### Which of the single layers has the ionisation energy I want?

I look for an ionisation energy of 5.04 eV, within 0.08 eV, among 16 single layers. The calculations are done with PBE+D3(BJ) in VASP, one crystal at a time. For each candidate the mean nearest-neighbour distance is already available from earlier calculations. I list them here.

```
candidate     mean nearest-neighbour distance (Å)
MoSe2                                        2.53
Bi2Sb4Te6Se3                                 2.99
Hf3SeS5                                      2.55
Ga2SeS                                       2.41
Hf2TiS6                                      2.48
LaIO                                         2.75
AlCl3                                        2.33
WS3                                          2.21
Zr2Hf3S10                                    2.54
MoTeSe                                       2.60
Sn2Se3S                                      2.66
BiSb3Te5Se                                   3.00
WMoTe4                                       2.74
Zr2TiSe3S3                                   2.51
Si3As2O9                                     1.66
Hg2GeO4                                      1.84
```

Within single layers, earlier results point to a trend: the mean nearest-neighbour distance and the ionisation energy mostly move in opposite directions. I choose the next candidate with this in mind.

For AlCl3, the first candidate, I find 7.90 eV. The result is too high. The next candidate should have a larger mean nearest-neighbour distance, so I take BiSb3Te5Se, with 3.00 Å, and obtain 4.95 eV. A linear estimate from the last two runs gives a mean nearest-neighbour distance of about 2.98 Å. The closest candidate still available is Bi2Sb4Te6Se3, at 2.99 Å, and it comes out at 5.05 eV. The result lies within the tolerance of the target, which makes this the crystal I wanted.